The question is which of 9 point defects in crystals that contain chlorine reaches a change in volume per atom of -1.380 %, to within 0.080 %. Each candidate is calculated in turn using PBE+D3(BJ) in the unnamed plane-wave code.

The distance to the site's neighbours of each candidate is known from earlier calculations and is listed in the table below.

| candidate | crystal structure | defect | mean distance to neighbours (Å) |
|---|---|---|---|
| HfNCl | R-3m | 12.5% O, +1.6% biaxial strain in the (0001) plane | 2.389 |
| ZrPCl | P3m1 | Se-doped, +2.4% biaxial strain in the (0001) plane, cell of 27 atoms | 2.729 |
| VBrCl | Cm | Se-doped, cell of 36 atoms | 2.467 |
| CdCl2 | P-4m2 | Cu-doped, cell of 24 atoms | 2.256 |
| Cd2BrCl3 | P3m1 | O-doped, cell of 24 atoms | 2.288 |
| ScCl3 | R-3 | Se-doped, +1.5% biaxial strain in the (0001) plane, cell of 32 atoms | 2.679 |
| SbI3Cl8 | P-1 | O-doped, cell of 36 atoms | 1.847 |
| CaCl2 | R-3m | Br-doped, cell of 48 atoms | 2.885 |
| MgZnCl4 | C2/m | Bi-doped, +1.6% biaxial strain in the (100) plane, cell of 36 atoms | 2.845 |

For point defects in crystals that contain chlorine, earlier results show that a larger distance to the site's neighbours mostly goes with a larger change in volume per atom, and the choice of candidates followed this trend.

Starting with Bi-doped MgZnCl4, the calculated change in volume per atom is 1.310 %.

Since the value is too high, the next candidate is Cu-doped CdCl2, with a smaller distance to the site's neighbours of 2.256 Å. Its result is -2.218 %.

From a straight line through the last two results, the target should lie at a distance to the site's neighbours of about 2.396 Å. HfNCl with 12.5% O, at 2.389 Å, is the nearest of those left and gives -0.036 %.

A linear estimate from the last two results points to a distance to the site's neighbours of about 2.307 Å. The closest remaining candidate is O-doped Cd2BrCl3, with 2.288 Å, which gives -1.351 %.

This crystal meets the target within the tolerance, which ended the search after four runs.